**Selecting from crystals that contain nitrogen by phonon-limited resistivity at 300 K**

We calculate the phonon-limited resistivity at 300 K of 10 crystals that contain nitrogen one after another, with PBEsol in the unnamed plane-wave code, until one lands within 1.00 μΩ cm of 24.16 μΩ cm. Earlier calculations give the Drude plasma energy of each candidate:

| candidate | structure | Drude plasma energy (eV) |
|---|---|---|
| HfNbN | P4/nmm | 4.766 |
| VW2N3 | R32 | 6.322 |
| Nb2MoCN2 | P-6m2 | 2.952 |
| VMoN | Imma | 3.603 |
| Ca3SiN | Pm-3m | 2.852 |
| Zr3C2N | P-3m1 | 5.166 |
| TiNbCN | R3m | 6.534 |
| Nb2MoN3 | P-6m2 | 4.012 |
| Ti2CN | P4/mmm | 5.912 |
| ZrTiN | Pmn2_1 | 3.700 |

Earlier results for crystals that contain nitrogen show a trend: as the Drude plasma energy grows, the phonon-limited resistivity at 300 K mostly falls. This trend steers the choice of the next candidate.

The first candidate is VW2N3, with a phonon-limited resistivity at 300 K of 14.21 μΩ cm. The result stays under the target. The next candidate, Zr3C2N, has a lower Drude plasma energy (5.166 eV) and gives 11.64 μΩ cm. The result for Zr3C2N moves away from the target, against the rule of thumb, so the Drude plasma energy does not decide everything. Since the value is too low, we choose ZrTiN, whose Drude plasma energy is lower at 3.700 eV. Its result is 27.90 μΩ cm. A linear estimate points to a Drude plasma energy of roughly 4.037 eV. The closest remaining candidate is Nb2MoN3, with 4.012 eV. It yields 43.35 μΩ cm. The result for Nb2MoN3 breaks the expected trend and moves away from the target, so more than the Drude plasma energy counts. Since the value is too high, we choose HfNbN, whose Drude plasma energy is higher at 4.766 eV. Its result is 24.52 μΩ cm. The value falls within the tolerance, which makes this the crystal the search looks for.